The aim is a volume per atom of 23.193 Å³ (tolerance 0.030 Å³) for Si5Ge6Pb (P3m1), to be reached by varying the strain along [0001] under uniaxial stress. Calculations use r2SCAN in VASP 6.6.1. Runs can be carried out only at -1.5, 0, +1.5 and +3 %, with no intermediate settings.

A first calculation at 0 % returns 22.736 Å³. +3 % is chosen next because the value is too low and stretching a crystal usually gives it more volume. This run gives 23.206 Å³. No further adjustment is required, as this result meets the tolerance. Between the runs, the exact value of 23.193 Å³ corresponds to about +2.92 %.